The question here is which strain along the line at right angles to a shortest lattice vector under uniaxial stress gives WMo2SnTe8 (single layer) a density of states near the Fermi level of 0.446 states/eV per atom, within 0.004 states/eV per atom. We calculate the density of states near the Fermi level with PBE+D3(BJ), using VASP. Only the settings 0, +0.75, +1.5 and +2.25 % are open to us for calculations.

We start at +2.25 % and obtain 0.524 states/eV per atom. I start at one end of the range, and the result is too high. This leaves settings on one side only. With +0.75 %, the value becomes 0.470 states/eV per atom.

From a linear estimate based on the last two runs, we expect the target near +0.08 %. We run at 0 %, the closest available setting, and obtain 0.444 states/eV per atom. Since the value is within the tolerance, the search ends.

To keep track of the steps, the table below sets out every run in the order in which it happens.

```
strain (%)	DOS within 0.2 eV of the Fermi level (states/eV per atom)
2.25	0.524
0.75	0.470
0	0.444
```